# Screening of crystals of space group P-62m by density of states near the Fermi level

Sought: a crystal among 12 crystals of space group P-62m whose density of states near the Fermi level is 0.087 states/eV per atom, within 0.020 states/eV per atom. The density of states near the Fermi level is obtained with LDA in SIESTA, for one candidate at a time.

For all candidates, the mean atomic mass is known beforehand. The values are listed below.

<table>
<tr><th>candidate</th><th>mean atomic mass (u)</th></tr>
<tr><td>Al2Ir</td><td>82</td></tr>
<tr><td>Ni6Ge2P</td><td>59</td></tr>
<tr><td>Zr3Al3PdIr2</td><td>94</td></tr>
<tr><td>PdPtSi</td><td>110</td></tr>
<tr><td>TaN</td><td>97</td></tr>
<tr><td>Al2Ni</td><td>38</td></tr>
<tr><td>NbRuB</td><td>68</td></tr>
<tr><td>MnPdGe</td><td>78</td></tr>
<tr><td>Al2Pd</td><td>53</td></tr>
<tr><td>NbFeB</td><td>53</td></tr>
<tr><td>Zr3Al3PdRh2</td><td>74</td></tr>
<tr><td>NbCoB</td><td>54</td></tr>
</table>

In the earlier results for crystals of space group P-62m, the density of states near the Fermi level was mostly lower for crystals whose mean atomic mass is higher. This trend guided the order in which candidates were examined.

For the first candidate, MnPdGe, a value of 0.317 states/eV per atom is found. The last value lies above the target. Moving to a higher mean atomic mass, TaN (97 u) is calculated, and 0.096 states/eV per atom is obtained. The target of 0.087 states/eV per atom is matched within the tolerance by this crystal, and the search was closed after two runs.